To find which of 14 crystals that contain aluminium reaches a band gap of 2.167 eV (within 0.070 eV), I calculated candidates one after the other using HSE06 in PySCF 2.15.1. Relaxation of the structures was done earlier, with PBEsol.

The table gives the mean atomic mass, known beforehand, for each candidate.

| candidate | structure | mean atomic mass (u) |
|---|---|---|
| Al2GaInP4 | P3m1 | 45.3 |
| Al3SbAs2 | P3m1 | 58.8 |
| GaAlP2 | P-4m2 | 39.7 |
| Al2SbAs | P3m1 | 62.7 |
| ScAlN2 | P-4m2 | 25.0 |
| AlInP2 | R3m | 50.9 |
| Al2InSb3 | I-4m2 | 89.0 |
| Al2AsP | P3m1 | 40.0 |
| AlCuTe2 | I-42d | 86.4 |
| AlSb | wurtzite | 74.4 |
| Al2In2Sb3P | Pmm2 | 85.0 |
| AlGaInSb3 | P3m1 | 96.1 |
| Al2GaInSbAsP2 | Pm | 62.1 |
| Al2SbP | P3m1 | 51.7 |

To choose, I relied on what earlier results show for crystals that contain aluminium: where the mean atomic mass is higher, the band gap is mostly smaller.

The first candidate was ScAlN2, and its band gap came out as 3.316 eV. That is too high, so the next candidate needed a higher mean atomic mass: Al3SbAs2, with 58.8 u. It gave 1.343 eV. The last two results, joined by a straight line, point to a mean atomic mass of about 44.7 u. Among those left, Al2GaInP4 is closest with 45.3 u. Its result was 1.939 eV. Drawing a straight line through the last two points suggests a mean atomic mass of roughly 40.1 u. The closest remaining candidate is Al2AsP, at 40.0 u, which gave 2.445 eV. The search has come to an end without a match. Going by the results so far and the rule that guided the search, the crystal we want should have a mean atomic mass between 40.0 u and 45.3 u, but none of the untried candidates falls in that range. The closest I got was Al2GaInP4, at 1.939 eV.